The task is set for Cu (hcp). At which biaxial strain in the (10-10) plane does its volume per atom come to 11.94 Å³, within 0.01 Å³? Calculations with SevenNet-l3i5 in SevenNet 0.13.0 are used to answer this. Runs are possible only at 0, +0.75, +1.5 and +2.25 %.

First, 0 % is tried. It gives 11.79 Å³. The present value is too low. The side to search is set by a known relation: stretching a crystal usually gives it more volume. Accordingly +0.75 % is used. It yields 11.86 Å³. From a linear estimate, the target is expected near +1.61 %. So +1.5 % is used, as the closest setting. The result is 11.93 Å³. The result is close enough to 11.94 Å³, and the search is complete.